For BAs (zinc blende), we look for the pressure that gives a volume per atom of 13.34 Å³ (within 0.05 Å³). Calculations with PBEsol in VASP will tell us. Keep in mind that we cannot pick any setting we like. Runs exist for 0, 3, 6, 9 and 12 GPa and nothing else.

The first run is at 0 GPa. It gives 13.63 Å³. So far the value is too high. Since pressure lowers the volume per atom, the search moves to 3 GPa. That run gives 13.36 Å³. This is within the tolerance, and the search ends. In total we made two runs.